At which strain along [010] under uniaxial stress does the density of Lu2ScAlO6 (C2/m) reach 7.553 g/cm³, within 0.010 g/cm³? We answer this with MACE-MPA-0 calculations in MACE 0.3.16. We can only run the calculation at the following settings: -3, -1.5, 0, +1.5 and +3 %.

At 0 %, the starting point, the result is 7.619 g/cm³. At this point the value is too high. Recall that stretching a crystal usually lowers its density. Following this, we move to +1.5 %, which gives 7.554 g/cm³. This is close enough to 7.553 g/cm³, so the search is complete after two runs.